Among 11 single layers that contain sulfur, we looked for one with an electron affinity of 5.541 eV, within 0.060 eV. The electron affinity was calculated with PBEsol in CP2K 2026.2, candidate by candidate. The table shows the band gap of the candidates, as found in earlier calculations.

```
candidate,band gap (eV)
Zr2Hf2Se3S5,0.6
Ge2Sb2S5,0.6
WMoTe2S2,1.2
Sn3Se4S2,0.9
Mo3Se2S4,1.7
ZrSn2S6,0.7
Hf2Se3S,0.5
GaIn3Se3S,1.5
ZrHf2Se3S3,0.6
Hf2TiSe3S3,0.1
BiSbS3,0.7
```

For single layers that contain sulfur, earlier data linked band gap and electron affinity. A larger band gap mostly came with a smaller electron affinity. That guided which candidate we tried.

A first calculation on Mo3Se2S4 gave an electron affinity of 4.049 eV. Below the target. A crystal with a smaller band gap was needed. We took ZrSn2S6 (0.7 eV), which gave 6.169 eV. From the last two results, a straight line pointed to a band gap near 1.0 eV. We took Sn3Se4S2, whose band gap was 0.9 eV. It gave 5.521 eV. The crystal matched the target. We stopped here.